The question is which of 9 crystals with the fluorite structure reaches a minimum optical phonon frequency of 114 cm⁻¹ within 7 cm⁻¹. Each candidate gets its own SevenNet-l3i5 calculation in SevenNet.

The mean atomic mass is already known for every candidate and is listed below.

| candidate | mean atomic mass (u) |
|---|---|
| ZrSe2 | 83 |
| CoSi2 | 38 |
| ZrS2 | 52 |
| RuSi2 | 52 |
| ZrO2 | 41 |
| LuH2 | 59 |
| CoMo2 | 84 |
| CaF2 | 26 |
| MnSi2 | 37 |

I rely on a trend seen in earlier results for crystals with the fluorite structure: those with a higher mean atomic mass mostly have a lower minimum optical phonon frequency.

The first run, on CoMo2, gives 86 cm⁻¹. To bring the value up I go to a lower mean atomic mass: ZrSe2 at 83 u gives 115 cm⁻¹. So this is the one, found after two runs.